**Searching crystals that contain nickel for a given elastic constant C11**

The search covers 12 crystals that contain nickel. For each candidate, the unnamed code calculates the elastic constant C11 with PBE. The target is 264.20 GPa, with a tolerance of 6.00 GPa.

The following table lists the mean nearest-neighbour distance of each candidate. These values come from earlier calculations.

| candidate | mean nearest-neighbour distance (Å) |
|---|---|
| NiPtSn2 (P-3m1) | 2.654 |
| AlNiCu2 (F-43m) | 2.504 |
| HfCoNiSi2 (I-4m2) | 2.383 |
| NiCuAgSn (F-43m) | 2.717 |
| Fe2NiRu (P4/mmm) | 2.508 |
| HfNiO3 (R-3) | 2.051 |
| YNiSb (half-Heusler) | 2.755 |
| Al3NiPt (P3m1) | 2.490 |
| NiPtSi (P3m1) | 2.341 |
| K2NiO2 (I4/mmm) | 2.119 |
| Ni3HgC (Pm-3m) | 2.101 |
| TiNiSi (half-Heusler) | 2.415 |

Earlier results for crystals that contain nickel show that those with a larger mean nearest-neighbour distance mostly have a lower elastic constant C11. This guides the choice of candidates.

The search begins with NiPtSn2, which gives an elastic constant C11 of 157.46 GPa. The target is higher than this result. The next choice is NiPtSi, whose mean nearest-neighbour distance is smaller, at 2.341 Å. It gives 285.39 GPa. Fitting a straight line to the last two results gives a mean nearest-neighbour distance of about 2.393 Å. Of the candidates left, HfCoNiSi2 is closest, with 2.383 Å. It yields 263.90 GPa. This crystal is the one that was looked for. The search ends here.